This search looks for the biaxial strain in the (100) plane giving Mg2AlCuSe4 (I-42m) a band gap of 1.47 eV, with a tolerance of 0.01 eV. Each run is an AM05 calculation in VASP. Runs can only be done at -3, -1.5, 0, +1.5 and +3 %. Nothing in between is available.

Starting at 0 %, the result is 1.43 eV.

That is too low, and one run does not show which way to go, so a second run is made at −1.5 %. It gives 1.47 eV.

With 1.47 eV at −1.5 %, the target of 1.47 eV is met, and the search ends after two runs.